Finding the biaxial strain in the (001) plane that gives LuTaSi2O8 (I-4) a chosen mean nearest-neighbour distance

The aim is to find the biaxial strain in the (001) plane at which LuTaSi2O8 (I-4) has a mean nearest-neighbour distance of 1.7520 Å, to within 0.0020 Å. Each trial setting is calculated with MACE-MPA-0+D3(BJ) using MACE. Runs are available at -1.2, 0, +1.2 and +2.4 % and at no other settings.

The search opens with a run at 0 %, which gives 1.7404 Å.

The value obtained so far is too low. Since stretching a crystal usually moves its atoms apart, the next run uses +1.2 %, which gives 1.7512 Å. With this result inside the tolerance, we stop after two runs.